Goal: a band gap of 1.19 eV, with a tolerance of 0.03 eV. Candidates: 9 crystals that contain tin. Method: HSE06 in VASP, one crystal per run. The crystal structures were relaxed beforehand with PBE+D3(BJ). Candidates with their known mean atomic mass:

| candidate | structure | mean atomic mass (u) |
|---|---|---|
| MgSnO2 | I4mm | 43.75 |
| TiSn3Se5S3 | P3m1 | 74.59 |
| PtSnSe2S2 | P2/m | 89.31 |
| PtSnS4 | P-3m1 | 73.67 |
| SiSn3Te8 | P-3m1 | 117.08 |
| HfGeSn3Se5S5 | P3m1 | 77.49 |
| ZrSnSeS3 | P3m1 | 64.18 |
| ZrSn2Se2S4 | P3m1 | 68.31 |
| Sn3Se2S4 | P-3m1 | 71.37 |

Among crystals that contain tin, those with a higher mean atomic mass mostly have a smaller band gap, according to earlier results. The choice follows that.

HfGeSn3Se5S5 comes first, with a band gap of 0.75 eV. Below target, so ZrSn2Se2S4 is chosen for its lower mean atomic mass of 68.31 u. It yields 1.21 eV. With this result, the crystal sought is identified.